Using GPAW and PBEsol, the band gap is calculated for candidates from a set of 12 crystals that contain cadmium, one at a time, until a value within 0.10 eV of 2.46 eV is found. Atomic positions and cell parameters were taken from a preceding PBE relaxation.

Each candidate is listed with its mean atomic mass, which does not need to be calculated.

```
candidate              mean atomic mass (u)
Mn2ZnCdTe4 (Pm)                         100
Mg9Zn2CdO12 (C2/m)                       27
ZnCd4Se5 (R3m)                           91
Cd3Br4F2 (I4/mmm)                        77
Zn2CdSeS2 (P3m1)                         64
CdCO3 (R-3c)                             34
ZnCdO2 (Cm)                              52
Hf4AlCdC2 (P-6m2)                       110
CdHgSb2S4Cl2 (Pmn2_1)                    76
La2GaCd (Amm2)                          115
Cd2Sb2O7 (Fd-3m)                         53
CdHSeCl (P6_3mc)                         57
```

Selection rule, valid for crystals that contain cadmium: a higher mean atomic mass mostly indicates a smaller band gap, according to earlier results.

The first candidate is ZnCd4Se5. Its band gap is 0.38 eV. The value is too low. CdCO3, with its lower mean atomic mass of 34 u, is calculated next and yields 2.48 eV. The value lies within the tolerance around the target of 2.46 eV, so this crystal is the one sought.